At which strain along [11-20] under uniaxial stress does the uniaxial stress of Mo2TeSe3 (P3m1) come to −4.3 GPa, within 0.4 GPa? This is determined from PBE+D3(BJ) calculations carried out in VASP 6.6.1. The set of settings at which runs are possible is limited to -2.4, -1.2, +1.2 and +2.4 %.

The initial run is made at +1.2 % and yields 1.8 GPa. The current value is too high. It is known that more stretching needs more tensile stress. The search therefore moves to −1.2 %, which yields −2.1 GPa. A straight line through the last two runs reaches the target at about −2.6 %. The nearest available setting, −2.4 %, gives −4.3 GPa. The result is within the tolerance, so the search is complete after three runs.